We have 10 crystals of two elements. We want one with an entropy at 298 K of 26.6 J/(K·mol of atoms), give or take 0.9 J/(K·mol of atoms). Each candidate is calculated in turn, using PET-OMAD-S in UPET.

Each candidate's mean atomic mass is known in advance. The table gives it:

| candidate | structure | mean atomic mass (u) |
|---|---|---|
| PbBr2 | Pnma | 122.34 |
| Cd3Pd2 | P-3m1 | 110.01 |
| Au2Sn | I4/mmm | 170.88 |
| FeAs2 | Pnnm | 68.56 |
| CuRu | WC type | 82.31 |
| Cu3Ir | Cu3Au type | 95.71 |
| Ta3Nb | Fm-3m | 158.94 |
| Ta3Nb | P4/mmm | 158.94 |
| VW3 | Fm-3m | 150.62 |
| PdIr | P4/mmm | 149.32 |

In earlier results for crystals of two elements, mean atomic mass and entropy at 298 K mostly rise together. So we pick candidates by their mean atomic mass. First up: PbBr2. We get an entropy at 298 K of 53.3 J/(K·mol of atoms). Since the value exceeds the target, the next candidate should have a lower mean atomic mass. This is FeAs2, at 68.56 u, which yields 26.8 J/(K·mol of atoms). That is our crystal. In total we made two runs.